The question is which of 9 crystals that contain bismuth has an effective electron mass within 0.02 mₑ of 0.96 mₑ. Calculations with LDA in Quantum ESPRESSO are made for one candidate after another.

For each candidate, the band gap is available from earlier calculations. The table that follows gives these values.

\begin{tabular}{lr}
\hline
candidate & band gap (eV) \\
\hline
Li2NbBiO6 (R3) & 1.6 \\
NaBiO3 (R3c) & 0.6 \\
Ba2TaBiO6 (Fm-3m) & 2.6 \\
Ba3NaBiO6 (R-3c) & 2.1 \\
Ba6Na2BiSbO12 (R-3) & 2.2 \\
CsBiF6 (R-3) & 3.0 \\
NbBiC2 (R3m) & 0.4 \\
LiBiF4 (R-3m) & 4.2 \\
AgBiF4 (R-3m) & 2.1 \\
\hline
\end{tabular}

Earlier results for crystals that contain bismuth point to a relation between band gap and effective electron mass. A larger band gap mostly comes with a larger effective electron mass. The search is guided by this relation. The search starts with LiBiF4, which gives 1.31 mₑ. Since the result lies above the target, a crystal with a smaller band gap is taken next: Ba2TaBiO6, at 2.6 eV, which gives 0.74 mₑ. Line through the last two results: band gap ≈ 3.2 eV. Nearest candidate left is CsBiF6 at 3.0 eV. It gives 0.96 mₑ. This crystal is therefore the one that was sought.